The aim is to set the pressure so that IrO2 (rutile) reaches a volume per atom of 10.585 Å³, to within 0.010 Å³. Calculations with r2SCAN in the unnamed plane-wave code are used for this. Runs are only possible at 0, 1.5, 3 and 6 GPa.

A first calculation at 0 GPa gives 10.610 Å³. So far the value is too high. Since pressure lowers the volume per atom, the search moves to 3 GPa. The result is 10.504 Å³. The results at 0 GPa and 3 GPa bracket the target. We try 1.5 GPa, which lies between them, and get 10.556 Å³. The target of 10.585 Å³ lies between the results for 0 GPa and 1.5 GPa. These are neighbouring settings. Neither result is within the tolerance. The closest is 0 GPa, at 10.610 Å³. A straight line between the two reaches the target at about 0.7 GPa.